**Which strain along [010] under uniaxial stress gives Ba2TaBiO6 (C2/m) the wanted volume per atom**

I looked for the strain along [010] under uniaxial stress that brings the volume per atom of Ba2TaBiO6 (C2/m) to 15.63 Å³, within 0.02 Å³, using PET-OMat-S+D3(BJ) in UPET 0.3.1 and trying one setting after another. Bear in mind that the calculations can be set up at -4.5, -3, -1.5 and 0 % and at no other settings.

To begin with I tried -1.5 %, which gave 15.83 Å³. Since the value was too high and stretching a crystal usually gives it more volume, the sensible next step was -3 %. It gave 15.72 Å³. A straight line through the last two runs reaches the target at about -4.2 %, and the nearest setting available is -4.5 %, which gave 15.62 Å³. Since this lies within the tolerance, the search was complete after three runs.